Which of 13 films that contain antimony has an electron affinity of 4.19 eV, within 0.04 eV? To answer this, the candidates are calculated one at a time with PBE in VASP. The following table collects known values. It lists the band gap of each candidate, as found in earlier calculations.

| candidate | crystal structure | film | band gap (eV) |
|---|---|---|---|
| Li3Sb(0001) | P6_3/mmc | 4.2 Å | 1.2 |
| Ga5SbP4(100) | Imm2 | 8.0 Å | 1.2 |
| GaIn2SbAs2(010) | Imm2 | 19.6 Å | 0.2 |
| GaIn2Sb3(100) | I-4m2 | 6.9 Å | 0.2 |
| InSb(10-10) | wurtzite | 8.1 Å | 0.7 |
| Ga5Sb4As(100) | Imm2 | 8.7 Å | 0.6 |
| Al4InSb5(100) | Imm2 | 8.9 Å | 0.8 |
| Sb4Te3S3(010) | C2/m | 4.1 Å | 1.6 |
| In2SbAs(110) | – | 9 Å, As at the surface | 0.6 |
| AlGaInBSb4(010) | Cm | 8.5 Å | 0.8 |
| Ga2SbP(110) | – | 9 Å, P at the surface | 0.3 |
| LaYSb2(11-20) | R-3m | 4.5 Å | 0.7 |
| Ga2InSb2As(11-20) | P3m1 | 6.6 Å | 0.3 |

Earlier results for films that contain antimony show that those with a larger band gap mostly have a smaller electron affinity. This guides the choice.

First, GaIn2Sb3(100) is calculated. The result is 4.34 eV. This lies above the target. A crystal with a larger band gap is tried next: Ga2SbP(110), at 0.3 eV. The result is 4.55 eV. This is further from the target than before, although the rule of thumb said otherwise. The case of Ga2SbP(110) shows that the band gap is not all that counts. The search goes on. As the value exceeds the target, the next candidate is chosen with a larger band gap. This is In2SbAs(110) (0.6 eV), which yields 4.16 eV. That matches the target. No further crystal needs to be checked.